Among 12 crystals of space group Fd-3m that contain oxygen, the search looks for one whose band gap comes to 1.119 eV, give or take 0.100 eV, calculating candidates one by one with PBE in SIESTA. What earlier calculations tell us about the formation energy of the candidates is summarised in this table.

```
candidate  formation energy (eV/atom)
Cd2Sb2O7                       -1.191
Hg2Ru2O7                       -0.986
Hg2Os2O7                       -1.025
CdNiO2                         -0.828
Lu2Ge2O7                       -2.626
Y2Ge2O7                        -2.670
MgNiO2                         -1.724
In3O4                          -1.437
AuO2                            0.406
In2Ge2O7                       -1.626
Sc2Sn2O7                       -2.341
MnO2                           -1.673
```

Among crystals of space group Fd-3m that contain oxygen, the formation energy and the band gap tend to move in opposite directions in earlier results, so a higher formation energy points to a smaller band gap. This helps decide where to look.

The calculation begins with Hg2Os2O7 and returns 0.000 eV.

Since the value is below the target, the search moves to a crystal with a lower formation energy, namely MgNiO2 (-1.724 eV/atom), which gives 1.137 eV.

This is within the tolerance of the target value, so this crystal is the answer.